Screening crystals that contain lead for a target effective electron mass

Calculations with r2SCAN in VASP are made one candidate at a time to find which of 11 crystals that contain lead has an effective electron mass of 0.774 mₑ, within 0.030 mₑ. For each candidate, the minimum direct gap from previous calculations is given in the table below.

| candidate | structure | minimum direct gap (eV) |
|---|---|---|
| HfPbO3 | cubic perovskite | 2.9 |
| CsPbIBr2 | P4/mmm | 1.8 |
| MgPbTeSe | P3m1 | 2.1 |
| Ca2PbO4 | I4/mmm | 2.3 |
| HfTiPb2O6 | Fm-3m | 3.0 |
| Pb4Se3S | P-6m2 | 1.5 |
| BaZr2PbO6 | P4mm | 4.0 |
| Cs2PbCl6 | Fm-3m | 1.7 |
| K4PbTe3 | I4/mcm | 1.4 |
| HgPb3Te4 | R3m | 0.8 |
| WPb2O5 | C2/m | 3.5 |

The choice of candidates follows a trend seen in earlier results for crystals that contain lead, where a larger minimum direct gap mostly goes with a larger effective electron mass.

Candidate 1 is WPb2O5, and the result is 1.006 mₑ. Too high. Moving to a smaller minimum direct gap, the next candidate is HfPbO3 (2.9 eV), with a result of 0.285 mₑ. Drawing a straight line through the two latest results gives a minimum direct gap of roughly 3.3 eV. Among the candidates left, HfTiPb2O6 (3.0 eV) is closest and gives 0.849 mₑ. Outcome of the screening: no match. Expected range of minimum direct gap, from the results and the search rule: 2.9 eV to 3.0 eV. Untried candidates in that range: none. Closest computed value: 0.849 mₑ, for HfTiPb2O6.